Selection by minimum direct gap within a set of crystals of three elements

This search covers 13 crystals of three elements. The target is a minimum direct gap of 3.105 eV, within 0.100 eV. PBE+D3 calculations in CP2K 2026.2 are run for one candidate at a time. Before these calculations, all structures had been relaxed with r2SCAN. The table below lists the mean atomic mass of each candidate, which is already known.

| candidate | structure | mean atomic mass (u) |
|---|---|---|
| SiGeO4 | P2_1 | 27.5 |
| Li2SO4 | P2_1/c | 15.7 |
| CsGaS2 | C2/c | 66.7 |
| CsRbO2 | Imm2 | 62.6 |
| Mg3SeS2 | R3 | 36.0 |
| In2Ge2O7 | Fd-3m | 44.3 |
| MgGeO3 | R32 | 29.0 |
| Ag3AsS3 | C2/c | 70.7 |
| K2CO3 | C2/c | 23.0 |
| Al2InSb3 | Imm2 | 89.0 |
| SrZn2N2 | P-3m1 | 49.3 |
| NaNO3 | R3m | 17.0 |
| Zn4Te3Se | I-42m | 90.4 |

The choice of candidates follows a trend seen in earlier results for crystals of three elements. In these, a higher mean atomic mass usually comes with a smaller minimum direct gap.

The calculation for Mg3SeS2 comes first. It yields 2.978 eV. The result falls short of the target. So we choose SiGeO4, whose mean atomic mass is lower at 27.5 u. Its result is 4.202 eV. The target is estimated at a mean atomic mass of about 35.1 u by a straight line through the last two points, and MgGeO3, with 29.0 u, is the closest remaining choice. It gives 3.092 eV. This crystal fulfils the target of 3.105 eV. The search is complete.